The question is which of 15 films with (110) faces has a density of states near the Fermi level of 0.40 states/eV per atom, within 0.03 states/eV per atom. The density of states near the Fermi level is calculated with r2SCAN in the unnamed code, one candidate at a time. Each candidate has a known mean nearest-neighbour distance from previous calculations. The table shows these values.

| candidate | crystal structure | film | mean nearest-neighbour distance (Å) |
|---|---|---|---|
| TiAlRu2(110) | P4/mmm | 10.7 Å | 2.5829 |
| Hf6Al2CN(110) | C2/m | 12.7 Å | 2.3296 |
| NbN(110) | zinc blende | 6.7 Å | 1.9911 |
| TiSiGe(110) | F222 | 4.2 Å | 2.4916 |
| Y4HfN5(110) | I4/m | 21.3 Å | 2.3005 |
| Al2CoIr(110) | Heusler | 4.1 Å | 2.5041 |
| V8Au(110) | I4/mmm | 6.3 Å | 2.5415 |
| RuOsB4(110) | Pmm2 | 4.9 Å | 1.8649 |
| MgNi2Sn(110) | Heusler | 8.6 Å | 2.5677 |
| AuPd(110) | P4/mmm | 6.0 Å | 2.8216 |
| TiCu(110) | P4/nmm | 8.8 Å | 2.5305 |
| Ti5Ru4W(110) | P4/mmm | 8.6 Å | 2.5925 |
| YCu(110) | CsCl type | 14.5 Å | 2.8566 |
| Ta3WMo2(110) | P4/mmm | 9.0 Å | 2.7293 |
| Ta10CoPtMo8(110) | – | 9 Å, Pt at the surface | 2.6780 |

Earlier results for films with (110) faces show a trend. Those with a larger mean nearest-neighbour distance mostly have a higher density of states near the Fermi level. This trend guides the choice of candidates.

1. The first crystal tried is TiAlRu2(110), with a density of states near the Fermi level of 0.61 states/eV per atom.
2. The value is too high. The next crystal, TiSiGe(110), has a smaller mean nearest-neighbour distance of 2.4916 Å. The result is 0.42 states/eV per atom.

The result is within the tolerance of the target. This crystal is the answer, found after two runs.